For TaWMoP3 (P3m1), which strain along [0001] under uniaxial stress gives a density of 10.59 g/cm³, to within 0.01 g/cm³? Calculations with LDA, run in VASP 6.6.1, will tell us. Calculations can only be run at the following settings: 0, +1.5, +3 and +4.5 %.

The first calculation is made at +4.5 % and gives 10.47 g/cm³.
The current value is too low, and stretching a crystal usually lowers its density. This points towards +3 %, where the result is 10.51 g/cm³.
From a straight line through the two most recent points, the target lies near 0.0 %. At 0 %, the nearest available setting, the result is 10.60 g/cm³.
That is within the tolerance, so the search finishes after three runs.